We search 8 crystals of space group P-4m2 for a cohesive energy of 4.57 eV/atom, allowing 0.05 eV/atom. The candidates are calculated one after another with PBEsol, using VASP. These calculations use structures that had already been relaxed with r2SCAN. For all candidates, the mean atomic mass is known in advance:

| candidate | mean atomic mass (u) |
|---|---|
| CaZnO2 | 34 |
| HgZnTe2 | 130 |
| GaAgSe2 | 84 |
| InAlN2 | 42 |
| MgZnO2 | 30 |
| AlAgSe2 | 73 |
| In2AsP | 84 |
| ZnCdO2 | 52 |

The choice is guided by earlier results for crystals of space group P-4m2, in which a higher mean atomic mass mostly comes with a lower cohesive energy. Our first choice is ZnCdO2, and its cohesive energy is 3.59 eV/atom. This is too low, so the next candidate should have a lower mean atomic mass: MgZnO2, with 30 u. It gives 4.56 eV/atom. No further crystals need to be checked, since this one is within the tolerance of the target.